The goal here is to find the biaxial strain in the (001) plane at which NbP (I4_1md) has a minimum optical phonon frequency of 186.88 cm⁻¹, within 0.40 cm⁻¹. We answer this with PBEsol, using GPAW. The runs can only be made at the following settings: -0.8, 0, +0.8 and +1.6 %.

A first calculation at 0 % yields 185.54 cm⁻¹. That is too low. To find out which way to move, a second run at +1.6 % is needed. It gives 177.00 cm⁻¹. The value moved in the wrong direction, so we try -0.8 %, on the opposite side. It gives 186.66 cm⁻¹. After three runs, we have our answer: at -0.8 %, the value is 186.66 cm⁻¹.